To find a crystal with a band gap of 6.480 eV, within 0.200 eV, among 10 crystals that contain magnesium, we calculate the band gap of the candidates one by one, with PBE0@PBE in GPAW. The crystal structures were relaxed beforehand with LDA.

We already know the mean atomic mass of all candidates, as follows.

```
candidate    structure  mean atomic mass (u)
Mg2ZnCdO4         P3m1                    36
MgTe       zinc blende                    76
MgSnO3             R-3                    38
MgSiN2          Pna2_1                    20
MgZnO2          P4/mmm                    30
MgGa2O4         spinel                    33
MgCdSn2O4         P4mm                    55
MgSn2O4           Imma                    47
MgGeN2          Pna2_1                    31
MgZnSe2         P6_3mc                    62
```

Earlier results for crystals that contain magnesium show that those with a higher mean atomic mass mostly have a smaller band gap, and this guides the choice.

For MgSn2O4, the first candidate, the band gap is 2.174 eV. The value falls short, so we go to MgSiN2, whose mean atomic mass of 20 u is lower. We obtain 6.394 eV. That matches the target of 6.480 eV, so this crystal is the one sought.